This search looks for the strain along [11-20] under uniaxial stress that brings the volume per atom of ScIn3O6 (P-3m1) to 13.624 Å³. A deviation of up to 0.005 Å³ is accepted. All runs use PBE in VASP 6.6.1. Runs were possible only at the settings -1.6, -0.8, 0, +0.8 and +1.6 %.

A first calculation at 0 % returns 13.649 Å³. The value obtained so far is too high. Since stretching a crystal usually gives it more volume, the search moves to -0.8 %. This run gives 13.626 Å³. This value meets the target of 13.624 Å³ within the tolerance. The search is complete.